The in-plane stress of W4Si7Ge (Pm) as a function of biaxial strain in the (001) plane

The aim was to find the biaxial strain in the (001) plane at which the in-plane stress of W4Si7Ge (Pm) came to 4.44 GPa, within 0.80 GPa. The runs used PBE in VASP 6.6.1. Only a fixed set of settings was available for the simulations: -1.6, -0.8, +0.8 and +1.6 %.

The initial run was made at +1.6 % and gave 7.78 GPa.

With the current value too high, the search drew on a basic fact: more stretching needs more tensile stress. Following it, the next run was made at -0.8 % and gave -4.35 GPa.

According to a linear estimate from the last two points, the target lay at about +0.94 %. The run at +0.8 %, the nearest setting, gave 4.04 GPa.

With that, the target of 4.44 GPa was met, and the search stopped.